This search looked for the biaxial strain in the (001) plane at which W2MoSi6 (C2/m) had a mean nearest-neighbour distance of 2.578 Å, within 0.002 Å. All runs used PBEsol in GPAW. Only the settings -0.75, 0, +0.75 and +1.5 % were accessible to the calculations.

We started at 0 %, which gave 2.592 Å. The next setting followed from physics: stretching a crystal usually moves its atoms apart. As the value was too high, we ran -0.75 %, which gave 2.579 Å. This met the requirement, and no further runs were made.